Using PBEsol in the unnamed plane-wave code, we searched for the thickness of a film with (001) faces giving a work function of 3.753 eV for LaAs (rock salt), to within 0.006 eV. The search was limited to the settings for which runs were possible, namely 6.1, 9.2, 12.2 and 15.3 Å.

Starting at 6.1 Å, we obtained 3.639 eV. Because the first run, at an extreme setting, already gave a value that was too low, the search could only move in one direction. 12.2 Å came next and gave 3.716 eV. The previous step fell short, so 15.3 Å, further along, came next. It gave 3.756 eV. That result lay close enough to the target of 3.753 eV, so no further runs were made.